At what share of In replaced by Ga does the density of InAs (zinc blende) reach 5.53 g/cm³, within 0.01 g/cm³? This is determined by calculations with r2SCAN in the unnamed code. The runs are restricted to the settings 0, 25, 50, 75 and 100 %. Intermediate values cannot be computed.

The search begins at 25 %, with a result of 5.49 g/cm³.

Since the result lies below the target and the direction is not yet known, a second run is made at 0 %, giving 5.53 g/cm³.

This value meets the tolerance, and no further runs are needed.